## The shear modulus of crystals that contain oxygen: finding a suitable crystal

Among 11 crystals that contain oxygen, we seek one whose shear modulus is 65.63 GPa, to within 3.00 GPa. Each candidate is calculated in turn with PBEsol, using the unnamed code.

The table below lists the formation energy of the candidates, as obtained in earlier calculations.

```
candidate            structure  formation energy (eV/atom)
Cs3KTl4O4                   P1                       -0.98
Sr3PbO4                  Pm-3m                       -2.38
Ba2TaSbO6               P4/mmm                       -2.52
Sr2ScNbO6                Fm-3m                       -3.20
Li4Cd2SiGeO8                Pm                       -2.02
CaGaAsO                 P6_3mc                       -1.64
TiSiO4                    Cmmm                       -2.90
Mg2Bi3SbO12               Cmm2                       -1.43
Ba3ZrHf2O9              P4/mmm                       -3.41
Si3GeSn4O16               Immm                       -2.02
SrTiO3        cubic perovskite                       -3.26
```

The choice is guided by a tendency seen in earlier results for crystals that contain oxygen: a higher formation energy mostly goes with a lower shear modulus.

1. The first calculation, for CaGaAsO, yields a shear modulus of 37.80 GPa.
2. The value lies below the target, which points to a crystal with a lower formation energy. For Li4Cd2SiGeO8, with -2.02 eV/atom, the result is 37.47 GPa.
3. The result for Li4Cd2SiGeO8 has moved away from the target, contrary to the rule of thumb. Evidently the formation energy is not all that determines the outcome. The search continues. Since the value is too low, the next candidate should have a lower formation energy. We choose Ba2TaSbO6 (-2.52 eV/atom), which gives 65.51 GPa.

The value is within the tolerance of the target, and this crystal is the one sought.